At which biaxial strain in the (001) plane does the volume per atom of HfO2 (rutile) reach 12.528 Å³, within 0.040 Å³? This was determined by PBE calculations in VASP. The available settings are limited to -2, -1, 0, +1 and +2 %.

The search begins at 0 %, where the result is 12.691 Å³. So far the value is too high. It is known that stretching a crystal usually gives it more volume. The search therefore continues with -2 %, and the result is 12.351 Å³. From a linear estimate based on the last two runs, about -1.0 % is expected to give the target. The calculation is therefore run at -1 % and returns 12.518 Å³. This agrees with the target of 12.528 Å³ within the tolerance, and the search ends after three runs.